We searched for the thickness of a film with (110) faces at which HfC (zinc blende) had an ionisation energy of 3.49 eV, allowing a deviation of 0.02 eV. All runs used LDA in Quantum ESPRESSO 7.5. The structures used here came from an earlier relaxation with PBE. We restricted ourselves to 3.6, 7.1, 10.7 and 14.3 Å, because no calculations could be carried out at any other setting.

At 3.6 Å, the first calculation gave 4.10 eV. We had started at one end of the range, and the result there was already too high. Because no setting lay further out on that side, the search could only continue in the other direction. The next run used 7.1 Å and returned 3.65 eV. That step was in the right direction but too short, so we continued to 10.7 Å. It gave 3.49 eV. The value lay within the tolerance, and the search was complete after three runs.